**Searching crystals of space group I-4m2 for a wanted mean nearest-neighbour distance**

Which of 12 crystals of space group I-4m2 has a mean nearest-neighbour distance of 2.871 Å, within 0.020 Å? The mean nearest-neighbour distance is calculated with PBE in GPAW, one candidate at a time.

Each candidate's mean atomic mass is given below. It does not need to be calculated:

| candidate | mean atomic mass (u) |
|---|---|
| KFeNiAs2 | 61 |
| Al2BSbAs2 | 56 |
| GePb | 140 |
| GaIn2P3 | 65 |
| GeBi2Te2S2 | 116 |
| GaSn | 94 |
| Ga3Sb2As | 88 |
| SnBiSbSe4 | 109 |
| TaWMo2Si8 | 65 |
| AlGa2P3 | 43 |
| BaMnIrAs2 | 107 |
| Ge4TeSeS2 | 70 |

For crystals of space group I-4m2, the mean atomic mass and the mean nearest-neighbour distance mostly rise together in earlier results, with a higher mean atomic mass going with a larger mean nearest-neighbour distance. The choice below follows this.

1. As a first candidate, Al2BSbAs2 gives 2.383 Å.
2. That is too low, so the next candidate should have a higher mean atomic mass: GeBi2Te2S2, with 116 u. It gives 2.858 Å.

Since the result lies within the tolerance, the search is over and this crystal is the one sought.